# Screening of crystals that contain palladium for a given mean nearest-neighbour distance

Calculations with PBEsol in VASP 6.6.1 are used to find which of 13 crystals that contain palladium has a mean nearest-neighbour distance of 2.8587 Å to within 0.0200 Å, treating one candidate at a time. The following table lists the candidates with their previously known mean atomic mass.

\begin{tabular}{lrr}
\hline
candidate & structure & mean atomic mass (u) \\
\hline
Co2PdPt & Pmmm & 104.84 \\
La2Al3Ga3Pd4 & P6/mmm & 82.80 \\
CuPd3Sn4 & P-3m1 & 107.21 \\
Pd2TeS3 & Pc & 72.77 \\
Pd3PtAs8 & R-3 & 92.81 \\
PdS & P4\_2/mmc & 69.24 \\
SrYPd4C4 & F222 & 65.03 \\
Ag4AuPdSn2 & Pm & 121.54 \\
Ni5PdGe3 & Amm2 & 68.64 \\
InCuAgPd & P3m1 & 98.16 \\
Pd3Pb & Cu3Au type & 131.62 \\
Pd3Pt3Si2 & Pmmm & 120.08 \\
Pd3Pt2 & C2/m & 141.88 \\
\hline
\end{tabular}

Earlier results show a trend for crystals that contain palladium: those with a higher mean atomic mass mostly have a larger mean nearest-neighbour distance. Candidates are chosen with this in mind. The first candidate is CuPd3Sn4, with a calculated mean nearest-neighbour distance of 2.6860 Å. The result lies below the target. Moving to a higher mean atomic mass, the next candidate is Ag4AuPdSn2 (121.54 u), which gives 2.8617 Å. The result matches the target of 2.8587 Å within the tolerance, so this crystal is the one sought, found after two runs.